This memo sets out a search for the pressure giving CsRbPtCl6 (F-43m) a lattice parameter a of 9.6618 Å within 0.0400 Å, using PBE calculations in VASP 6.6.1. For this study, calculations are possible at 0, 1.5, 3, 4.5 and 6 GPa and at no other setting.

The initial run was made at 0 GPa and gave 10.4031 Å. The value so far is too high. Since pressure usually shortens the lattice parameters, the next setting is 3 GPa, on the side this indicates. It gives 9.8082 Å. Still short of the target, though moving towards it. At 6 GPa, further on, the result is 9.5213 Å. The last two runs, joined by a straight line, point to about 4.5 GPa. The run at 4.5 GPa, the nearest available, gives 9.6472 Å. This is within tolerance of the target, so the search ends after four runs.